The target is a density of 5.034 g/cm³ for ZrSi2GeO8 (C2/m), with a tolerance of 0.007 g/cm³. The setting to be varied is the pressure. All runs use rigid-ion Morse in LAMMPS. Calculations are available only at the following settings: 0, 2, 4, 6 and 8 GPa.

A first calculation at 0 GPa yields 4.996 g/cm³. The current value is too low. We recall that pressure raises the density. This points to 4 GPa as the next setting, and the calculation gives 5.063 g/cm³. A straight line through the last two runs reaches the target at about 2.3 GPa. The nearest available setting is 2 GPa. It gives 5.030 g/cm³. The result is close enough to 5.034 g/cm³. The search is complete after three runs.